# Search over the biaxial strain in the (0001) plane for a desired band gap of NaLiTaNbO6 (R3)

We want to find the biaxial strain in the (0001) plane at which NaLiTaNbO6 (R3) has a band gap of 4.987 eV, allowing a tolerance of 0.005 eV. The calculations use HSE06@PBE in GPAW. Before these calculations, all structures were relaxed with PBEsol. The calculations are restricted to the following settings: -0.75, 0, +0.75 and +1.5 %.

We begin at 0 %, which yields 5.051 eV. This is too high, and a single run does not show which way to go. A second run at +0.75 % gives 5.020 eV. A straight line through the last two runs reaches the target at about +1.55 %. The nearest available setting is +1.5 %, which gives 4.987 eV. That meets the target: at +1.5 %, the value is 4.987 eV.